The search concerned 15 gallium-doped crystals. A substitution energy of 6.106 eV, with a tolerance of 0.200 eV, was to be found, and the candidates were calculated one at a time at the PBEsol level with Quantum ESPRESSO. The table below gives the change in volume per atom of each candidate, as obtained in earlier calculations.

\begin{tabular}{lrrr}
\hline
candidate & crystal structure & defect & change in volume (\%) \\
\hline
WSi2 & I4/mmm & Ga-doped, cell of 27 atoms & 0.6 \\
NiSi2 & fluorite & Ga-doped, cell of 24 atoms & 0.1 \\
MgGeAs2 & I-42d & Ga-doped, cell of 32 atoms & 0.1 \\
AlP & zinc blende & Ga-doped, cell of 32 atoms & -0.1 \\
Cd2HgSeS2 & P3m1 & Ga-doped, cell of 24 atoms & -0.4 \\
ZrHfSi2O8 & I-4m2 & Ga-doped, cell of 36 atoms & 1.9 \\
AlInAs2 & P-4m2 & Ga-doped, cell of 32 atoms & -1.3 \\
SnSe & rock salt & Ga-doped, cell of 32 atoms & -1.3 \\
Na2CdPb & F-43m & Ga-doped, cell of 32 atoms & -0.1 \\
MnAl2Ni3 & P4/mmm & Ga-doped, cell of 24 atoms & 2.4 \\
MoSiC2 & P3m1 & Ga-doped, cell of 32 atoms & 1.1 \\
Ti2SiGe & Pmmm & Ga-doped, cell of 32 atoms & -0.4 \\
HfTiO4 & P2\_12\_12 & Ga-doped, cell of 24 atoms & 0.6 \\
InPt3 & Cu3Au type & Ga-doped, cell of 32 atoms & -0.9 \\
CdAs2 & I4\_122 & Ga-doped, cell of 24 atoms & -0.8 \\
\hline
\end{tabular}

The selection is guided by earlier results for gallium-doped crystals, in which a larger change in volume per atom mostly went with a higher substitution energy.

The search was started with Ga-doped Ti2SiGe. Its substitution energy was found to be 0.116 eV. A result below the target was obtained, so Ga-doped ZrHfSi2O8 was selected, having a larger change in volume per atom of 1.9 %. The calculation gave 6.088 eV. This crystal is therefore the one that was sought, and the search is ended.